The problem is to find the pressure at which the volume per atom of Al2GaP2N (P3m1) reaches 16.49 Å³, within 0.03 Å³. Calculations with PET-OMAD-S+D3(BJ) in UPET are used to answer it. Runs may be carried out at 0, 1.5, 3 and 4.5 GPa, and at no other settings.

At 0 GPa, the initial run gives 16.73 Å³. Because pressure lowers the volume per atom, a result that is too high tells us on which side of the current setting to look. The next run uses 1.5 GPa and yields 16.49 Å³. The result is within the tolerance, so the target of 16.49 Å³ is met and no further runs are needed.